At which share of S replaced by Se does the band gap of CdZnS2 (P-4m2) come to 0.83 eV, give or take 0.03 eV? We answer this with PBEsol runs in GPAW. The available settings are limited to 0, 25, 50, 75 and 100 %, and the answer must be sought among these.

At 50 % the first run comes out at 1.05 eV.

That is too high, and one run doesn't show which way to go, so we tried 25 % next. It gives 1.16 eV.

The last step went the wrong way, so next is 75 %, on the other side. It gives 0.84 eV.

That matches 0.83 eV within the tolerance. Search finished.